The task is to find the biaxial strain in the (010) plane for which the density of TiVSi2 (Pmm2) equals 4.57 g/cm³, allowing 0.01 g/cm³. Runs are done with PBE in SIESTA 5.4.2. We are restricted to -1.2, 0, +1.2 and +2.4 %. Any other setting cannot be run.

At +2.4 % the result is 4.51 g/cm³. The result is too low, and stretching a crystal usually lowers its density. Moved to +1.2 % accordingly, which gives 4.57 g/cm³. Inside the tolerance, so search finished. Total: two runs.